For TiTaRu2 (P4/mmm), the aim is a strain normal to the plane of -1.95 %, within 0.20 %. The biaxial strain in the (110) plane is varied, and each setting is calculated with PBEsol in GPAW. No settings other than -2, -1, +1 and +2 % can be run.

The first setting tried is -2 %. It gives 2.26 %.
Because a crystal that is stretched in a plane usually gets thinner across it, the search can respond to a value that is too high in a definite way. It continues with +1 %. That run gives -1.05 %.
A linear estimate based on the two most recent runs gives about +1.8 %. The nearest setting available is +2 %, and the result there is -2.05 %.
The target of -1.95 % is thus met within the tolerance. The search ends after three runs.